The pressure giving a lattice parameter b of 4.015 Å ± 0.004 Å for LaZrNO2 (Pmma) is sought. Runs are made with SevenNet-l3i5 in SevenNet. Calculations can be carried out at 0, 2.5, 5 and 10 GPa and at no other settings.

The search begins at 2.5 GPa, which gives 3.993 Å.

Because pressure usually shortens the lattice parameters, and the value obtained so far is too low, the search was moved to 0 GPa. This run gave 4.013 Å.

The value is within the tolerance, and the search was stopped here, after two runs.